Among 12 crystals that contain aluminium, we look for a band gap of 4.52 eV within 0.10 eV, calculating one candidate after another with HSE06 in VASP. Before these calculations, all structures were relaxed with a different method, r2SCAN. The following table gives the known mean atomic mass for all candidates.

| candidate | mean atomic mass (u) |
|---|---|
| TiAl3 (Cu3Au type) | 32 |
| AlGaInP3 (P6_3mc) | 51 |
| AlGaInAs3 (Imm2) | 73 |
| Al2GaSb2P (Cm) | 66 |
| AlCdAsSe (R3m) | 73 |
| Al2In6AsP7 (P3m1) | 65 |
| Al7InN8 (P3m1) | 26 |
| AlGa10InSb8As4 (P1) | 88 |
| AlIn2BSb4 (Pmm2) | 94 |
| Al3GaIn2As6 (P3m1) | 69 |
| ZnAlPS (R3m) | 39 |
| ScAlIn2N4 (P2/m) | 45 |

The choice is guided by earlier results for crystals that contain aluminium: where the mean atomic mass is higher, the band gap is mostly smaller.

We begin with AlGa10InSb8As4, which gives 0.64 eV. To raise the value, the next candidate has a lower mean atomic mass. This is Al7InN8 at 26 u, giving 4.52 eV. This is within the tolerance, so this crystal is the one sought.